## Computational screening of crystals that contain zinc by volume per atom

Using UPET 0.3.1 with PET-OMAD-S+D3(BJ), volume per atom is calculated candidate by candidate to find which of 14 crystals that contain zinc reaches 23.5 Å³ within 0.7 Å³.

The table below lists the known mean atomic mass of every candidate.

<table>
<tr><th>candidate</th><th>structure</th><th>mean atomic mass (u)</th></tr>
<tr><td>RbZn2AsSe</td><td>I-4m2</td><td>74.02</td></tr>
<tr><td>ZnO</td><td>rock salt</td><td>40.69</td></tr>
<tr><td>ZnCdTeSe</td><td>R3m</td><td>96.09</td></tr>
<tr><td>ZnCd3Se4</td><td>Amm2</td><td>89.81</td></tr>
<tr><td>ZnCdSe2</td><td>Cm</td><td>83.93</td></tr>
<tr><td>BaSrZnMoO6</td><td>F-43m</td><td>48.23</td></tr>
<tr><td>MgZn2O3</td><td>P3m1</td><td>33.84</td></tr>
<tr><td>Zn5TeSeS3</td><td>Imm2</td><td>62.97</td></tr>
<tr><td>Zn6Te5Se</td><td>P3m1</td><td>92.44</td></tr>
<tr><td>ZnCdSe2</td><td>R3m</td><td>83.93</td></tr>
<tr><td>MgZn2S3</td><td>P3m1</td><td>41.87</td></tr>
<tr><td>MgZnO2</td><td>P4/mmm</td><td>30.42</td></tr>
<tr><td>Mg2ZnO3</td><td>P-3m1</td><td>27.00</td></tr>
<tr><td>MgZn3Cd2Se6</td><td>P31m</td><td>76.59</td></tr>
</table>

For crystals that contain zinc, earlier results show that a higher mean atomic mass mostly goes with a larger volume per atom. This trend guides the choice of the next candidate.

The first candidate, ZnCdTeSe, gives a volume per atom of 27.1 Å³.

A lower mean atomic mass is needed, and ZnCdSe2 (Cm) (83.93 u) is calculated next, returning 24.3 Å³.

Since the value is too high, MgZn3Cd2Se6 is tried next, having a lower mean atomic mass of 76.59 u. It yields 24.0 Å³.

This identifies the crystal sought, which concludes the search.